### Selection of a crystal with a target degree of spin polarisation near the Fermi level from crystals that contain molybdenum

The target is a degree of spin polarisation near the Fermi level of 21 %, within 4 %, among 9 crystals that contain molybdenum. The degree of spin polarisation near the Fermi level is obtained for one candidate at a time from LDA calculations in FLEUR MaX-R8.1. All values refer to crystal structures that had been relaxed with r2SCAN in an earlier step.

The mean atomic mass of each candidate is already known and is listed below.

```
candidate,mean atomic mass (u)
CoRuMo2 (P3m1),88.0
Ba2CoMoO6 (Fm-3m),52.6
Ba2MnMoO6 (Fm-3m),52.2
CoNiMo2 (P3m1),77.4
CoMo (CsCl type),77.4
Ba2FeMoO6 (Fm-3m),52.2
CoIrMo2 (P3m1),110.8
CoPtMo2 (P3m1),111.5
NbCo6Mo (P4/mmm),67.8
```

Among crystals that contain molybdenum, a higher mean atomic mass has mostly gone with a lower degree of spin polarisation near the Fermi level in earlier results, and the search makes use of this.

The first crystal calculated is Ba2FeMoO6, with the result 100 %. With the value too high, CoPtMo2 is chosen next for its higher mean atomic mass of 111.5 u. Its result is 6 %. The result lies below the target. Moving to a lower mean atomic mass, the next candidate is CoIrMo2, at 110.8 u, and it gives 17 %. This crystal is therefore the one sought, and the search ends.